Finding the strain along [100] under uniaxial stress at which Si5Ge3 (Pm) reaches a given mean nearest-neighbour distance

To find the strain along [100] under uniaxial stress that gives Si5Ge3 (Pm) a mean nearest-neighbour distance of 2.392 Å within 0.001 Å, I ran PBE calculations in GPAW 26.7.0. The available settings for runs are -2.4, -1.6, -0.8 and 0 %, and no others.

Run one, at 0 %: 2.398 Å. The value so far is too high. Since stretching a crystal usually moves its atoms apart, the next run was −1.6 %, which gave 2.386 Å.

The linear estimate from the last two runs is about −0.80 %. The closest setting available is −0.8 %, giving 2.392 Å. The result is within the tolerance. The search is finished after three runs.